## Selection among crystals of four elements of a crystal with a prescribed shear modulus

The aim is to identify, among 10 crystals of four elements, one with a shear modulus of 32.7 GPa within 3.0 GPa. The candidates are calculated one after the other with PBE in VASP 6.6.1. The table below lists the mean nearest-neighbour distance of the candidates, as obtained in earlier calculations.

```
candidate            mean nearest-neighbour distance (Å)
Mg2CdBiCl3 (P4/mmm)                               2.8063
Ba2SrTi3O9 (P3m1)                                 2.0560
NaLaHf2O6 (P4/mmm)                                2.2089
MgCd2Se2S (P-3m1)                                 2.7663
Zn2Cd3TeSe4 (Cm)                                  2.5818
Al2GaInSb4 (Cm)                                   2.7105
Al2Ga2SiO8 (C2/m)                                 1.8316
AlGaPN (P3m1)                                     2.0696
Al2GaSb2As (P3m1)                                 2.5877
Ba3SrCl4F4 (I4mm)                                 2.7900
```

The selection makes use of the observation, from earlier results for crystals of four elements, that a larger mean nearest-neighbour distance is mostly accompanied by a lower shear modulus.

The calculation is first performed for Ba3SrCl4F4, yielding a shear modulus of 18.2 GPa. This result is too low, so a crystal with a smaller mean nearest-neighbour distance is taken next: Al2GaSb2As, with a mean nearest-neighbour distance of 2.5877 Å. It gives 31.2 GPa. The target of 32.7 GPa is met within the tolerance, and the search among the crystals ends here.